### Selecting a crystal by formation energy from a set of crystals that contain niobium

In this exercise we search among 10 crystals that contain niobium for one whose formation energy is -1.422 eV/atom within 0.050 eV/atom. Each candidate is calculated in turn with PBE in GPAW.

The table below gives the mean atomic mass of each candidate, which is known in advance.

| candidate | structure | mean atomic mass (u) |
|---|---|---|
| NbMo2 | I4/mmm | 94.9 |
| NbCrW2AsP | Pm | 103.1 |
| LuNbTe2 | P-3m1 | 130.8 |
| Nb6AuPt | Pm-3 | 118.7 |
| Zr2HfNb2N5 | Cm | 61.7 |
| Ta2NbC3 | Pmc2_1 | 81.8 |
| Nb6GaPb | Pm-3 | 104.3 |
| Nb4CN2 | I4/mmm | 58.8 |
| SrNbCrSnO6 | F-43m | 44.7 |
| TaNb6N7 | P-6m2 | 59.7 |

Earlier results for crystals that contain niobium show that those with a higher mean atomic mass mostly have a higher formation energy, and we use this to guide the choice among the candidates. We start with LuNbTe2, for which the calculation gives -0.585 eV/atom. This is too high, so we turn to a crystal with a lower mean atomic mass: NbMo2, whose mean atomic mass is 94.9 u. It gives -0.113 eV/atom. The result for NbMo2 moved away from the target, against the rule of thumb, so the mean atomic mass is not all that counts. We continue the search. Since the result is too high, we choose SrNbCrSnO6, whose mean atomic mass of 44.7 u is lower. The calculation gives -2.268 eV/atom. If the last two results are joined by a straight line, the target falls at a mean atomic mass of about 64.4 u. The remaining candidate closest to this is Zr2HfNb2N5, with 61.7 u, and we find -1.457 eV/atom. With this result the search ends, since the crystal matches the target of -1.422 eV/atom.